We seek, among 12 crystals that contain carbon, one whose minimum direct gap is 3.170 eV within 0.090 eV, calculating the minimum direct gap of one candidate at a time with WC in Quantum ESPRESSO 7.5. The geometries used here come from a relaxation with PBEsol. The table gives the known mean atomic mass of each candidate.

| candidate | structure | mean atomic mass (u) |
|---|---|---|
| Si2PbC3 | P3m1 | 49.9 |
| LiC | Immm | 9.5 |
| TiSiC2 | R3m | 25.0 |
| NaPCO | R3m | 20.5 |
| SrZrCO | P3m1 | 51.7 |
| ZrSiC2 | R3m | 35.8 |
| HfSiC2 | R3m | 57.6 |
| K4HgCS | R3m | 57.3 |
| KTeCN | Pbcm | 48.2 |
| Si4SnC5 | R3m | 29.1 |
| SrHfCO | P3m1 | 73.5 |
| NaAsCO | R3m | 31.5 |

Trend for crystals that contain carbon from earlier results: higher mean atomic mass, mostly smaller minimum direct gap. The candidates are chosen accordingly.

First, Si4SnC5. Result: 2.405 eV.

Since the last result is too low, the next candidate has a lower mean atomic mass: NaPCO, at 20.5 u, giving 3.127 eV.

The result matches the target 3.170 eV, so this is the crystal looked for. The search stops after two runs.